We want the biaxial strain in the (100) plane that brings the density of WO2F2 (Pmc2_1) to 4.45 g/cm³. A deviation of up to 0.01 g/cm³ is accepted. The runs use rev-vdW-DF2, in Quantum ESPRESSO. The available settings are -2, -1, 0, +1 and +2 %. No others can be run.

We start at 0 %. The result is 4.29 g/cm³.

The result so far is too low. Physics gives a guide here: stretching a crystal usually lowers its density. Following it, we choose -1 % and obtain 4.37 g/cm³.

On a straight line through the last two results, the target lies at about -2.0 %. At -2 %, the nearest available setting, we get 4.45 g/cm³.

The result falls within the tolerance. No further runs are needed.

The runs above are summarised in the table that follows, in the order in which they were made.

| strain (%) | density (g/cm³) |
|---|---|
| 0 | 4.29 |
| -1 | 4.37 |
| -2 | 4.45 |